**Effect of strain along [001] under uniaxial stress on the volume per atom of HfO2 (Pca2_1)**

At what strain along [001] under uniaxial stress does the volume per atom of HfO2 (Pca2_1) come to 10.89 Å³, within 0.01 Å³? Calculations with r2SCAN in VASP 6.6.1 answer this. Values exist only at -4.5, -3, -1.5 and 0 %, with no intermediate settings.

A first calculation at −3 % yields 10.79 Å³. It is known that stretching a crystal usually gives it more volume. As the value obtained so far is too low, 0 % is chosen next and yields 10.98 Å³. By a straight line through the two latest runs, the target lies at about −1.4 %, so −1.5 % is next, giving 10.89 Å³. As this lies within the tolerance, no further runs are needed. The search took three runs.